Goal of this workflow: a band gap of 2.723 eV (within 0.002 eV) for ZrGe2SnO6 (R3m), reached by adjusting the pressure. Each run is an MS2 calculation in GPAW 26.7.0. We started from structures that had been relaxed with PBEsol. The settings available for a run are 0, 3, 6 and 9 GPa, and nothing in between.

We start at 0 GPa and get 2.583 eV. With the first run at the end of the range already too low, every remaining candidate lies on one side. The workflow picks 6 GPa and obtains 2.716 eV.

We are getting closer but are not there yet, so we continue to 9 GPa and obtain 2.722 eV. The result falls within the tolerance, which completes the search.